### Selecting a crystal by ionisation energy from among films with (010) faces

Which of the 14 films with (010) faces has an ionisation energy of 7.710 eV, to within 0.200 eV? The ionisation energy is calculated for one candidate at a time with HSE06@PBE in GPAW 26.7.0. Before these calculations, all structures had been relaxed with r2SCAN.

Earlier calculations give the following values of band gap for the candidates.

| candidate | crystal structure | film | band gap (eV) |
|---|---|---|---|
| Al2GaSb3(010) | Imm2 | 19.6 Å | 1.159 |
| AlGa2As2P(010) | Imm2 | 5.9 Å | 0.941 |
| HfO2(010) | P2_1/c | 5.2 Å | 3.457 |
| CaF2(010) | Pmc2_1 | 8.3 Å | 7.970 |
| CaLiN(010) | Pnma | 7.3 Å | 1.659 |
| CaH2(010) | Pnma | 3.5 Å | 4.857 |
| Y2Si2O7(010) | P2_1/c | 10.8 Å | 5.840 |
| Zn2BeTeS2(010) | Imm2 | 3.9 Å | 2.782 |
| SnSiO4(010) | Cmmm | 9.7 Å | 3.195 |
| YGaIn2N4(010) | Cm | 8.9 Å | 1.569 |
| CdP2(010) | Pna2_1 | 5.5 Å | 1.498 |
| SrSnS2(010) | P2_1/c | 17.5 Å | 2.135 |
| NaHO(010) | P2_1/m | 6.8 Å | 4.299 |
| Zn2SnO4(010) | Pbam | 9.7 Å | 3.268 |

Earlier results for films with (010) faces show that those with a larger band gap mostly have a higher ionisation energy, and this guides the choice of the next candidate. We begin with Zn2BeTeS2(010), which gives 5.218 eV. The result lies below the target. We therefore move to a larger band gap and try Y2Si2O7(010) (5.840 eV), which gives 7.702 eV. This is the crystal the search was looking for, so it ends here.